### Tuning the mean nearest-neighbour distance of Li2O (antifluorite) by varying the biaxial strain in the (001) plane

A value of the biaxial strain in the (001) plane is looked for at which the mean nearest-neighbour distance of Li2O (antifluorite) lies within 0.002 Å of 1.958 Å. The calculations are done in ABINIT 10.8.3 with PBEsol. For this question, the settings at which runs can be carried out are -3, -2, -1 and 0 %, and no others.

The first run is made at 0 %, and a value of 1.982 Å is obtained.
So far the result is too high. It is known that stretching a crystal usually moves its atoms apart. Accordingly, -2 % is tried next, and 1.958 Å is obtained.
The difference from the target, 1.958 Å, is now within the tolerance, so the search can be ended.